The maximum zone-centre phonon frequency without LO shift of LiI (rock salt) is to be brought to 175.0 cm⁻¹, within 4.0 cm⁻¹, by choosing the pressure. Calculations use PBE in CP2K. Only the settings 0, 1, 2, 3 and 4 GPa are available for calculation.

The search starts at 0 GPa, which gives 106.0 cm⁻¹. At the starting setting, which lies at one end of the range, the value came out too low. All remaining candidates lie on one side of this setting. Of these, 1 GPa was run next. Its result is 135.1 cm⁻¹. A linear estimate gives about 2.4 GPa. The nearest setting that can be used is 2 GPa. It gives 157.6 cm⁻¹. Drawing a straight line through the last two runs gives about 2.8 GPa. At 3 GPa, the nearest available setting, the result is 176.7 cm⁻¹. This result matches the target of 175.0 cm⁻¹ within the tolerance. The search ends here, after four runs.